This section identifies a crystal among 10 crystals of two elements whose volume per atom equals 16.1 Å³ within 0.5 Å³. Each candidate is calculated in turn with PBE in the unnamed code. All candidates come with a known mean atomic mass, given in the following table.

```
candidate	mean atomic mass (u)
PtSe2 (fluorite)	118
Os2Ge (antifluorite)	151
PbO2 (rutile)	80
Si5Ge2 (P4mm)	41
Ca4Pt3 (Pm-3m)	107
SnSe2 (P4_2/nmc)	92
CoSi2 (Fm-3m)	38
LiTi (CsCl type)	27
HfB (P6/mmm)	95
Al3Ru (P6/mmm)	46
```

We select candidates using earlier results for crystals of two elements, in which a higher mean atomic mass mostly accompanies a larger volume per atom.

Ca4Pt3 comes first, with a calculated volume per atom of 27.9 Å³. The result lies above the target, which points to Si5Ge2 with its lower mean atomic mass of 41 u. It yields 17.6 Å³. From a straight line through the two most recent results, the target corresponds to a mean atomic mass of about 31 u. The closest remaining crystal is LiTi (27 u), with a result of 16.0 Å³. This crystal fulfils the criterion, which concludes the search.